Here it is shown how one of 10 crystals that contain scandium can be found with a bulk modulus within 5 GPa of 106 GPa. Each calculation is made with PBEsol in the unnamed plane-wave code and covers a single candidate.

The table below gives the volume per atom for each candidate, as obtained in earlier calculations.

| candidate | structure | volume per atom (Å³) |
|---|---|---|
| YSc2InAs4 | I4/mmm | 21.847 |
| ScAlInN3 | P-3m1 | 10.684 |
| LiScCo4Se8 | F-43m | 18.862 |
| LaScSe3 | Pnma | 24.850 |
| ScCr2 | P6_3/mmc | 14.337 |
| Sc3GaN4 | P4/mmm | 10.789 |
| Sc3Al3Ga2Ni | P-62m | 16.712 |
| Y3ScGa4In4N12 | P3m1 | 11.841 |
| YSc4GaN6 | Cmmm | 11.519 |
| YScCO | P6_3mc | 15.048 |

From earlier results it is known that, for crystals that contain scandium, the bulk modulus is mostly lower when the volume per atom is larger. This rule, which is limited to crystals that contain scandium, is followed here.

1. The search is started with YSc4GaN6. Its bulk modulus comes out as 199 GPa.
2. The result lies above the target. For this reason YSc2InAs4 is taken next, as its volume per atom is larger (21.847 Å³). A value of 82 GPa is obtained.
3. A straight line through the last two results puts the target at a volume per atom of about 19.728 Å³. Of the remaining candidates, LiScCo4Se8 comes nearest, with 18.862 Å³, and gives 82 GPa.
4. The result lies below the target. For this reason Sc3Al3Ga2Ni is taken next, as its volume per atom is smaller (16.712 Å³). A value of 104 GPa is obtained.

This result lies within the tolerance, and the search among the crystals is stopped here after four runs.